The target is a maximum zone-centre phonon frequency without LO shift of 537.7 cm⁻¹, within 20.0 cm⁻¹. The candidates are 12 crystals of three elements. Each run uses LDA in CP2K on one candidate. Previous calculations provide the bulk modulus of all candidates. The table below lists them.

| candidate | structure | bulk modulus (GPa) |
|---|---|---|
| RbSnAs | P6_3mc | 31 |
| AlNiCu | P3m1 | 168 |
| Ca5SeS4 | C2/m | 64 |
| Si3GeC2 | I-4m2 | 158 |
| Al3CoCu | P3m1 | 140 |
| Zn2TeSe | I-42d | 63 |
| In2SeS | R3m | 32 |
| CaPbO3 | R-3 | 123 |
| Al4P3N | Amm2 | 100 |
| ScInN2 | P4/mmm | 208 |
| Co2NiTe4 | spinel | 106 |
| ZrGeO4 | I-4m2 | 190 |

Within crystals of three elements, the maximum zone-centre phonon frequency without LO shift is mostly higher where the bulk modulus is higher. This rule from earlier results directs the search.

The search starts with RbSnAs. The result is 219.2 cm⁻¹.

This is below the target. The next crystal is CaPbO3, whose bulk modulus of 123 GPa is higher. It gives 557.0 cm⁻¹.

The tolerance is met. The search ends after two runs.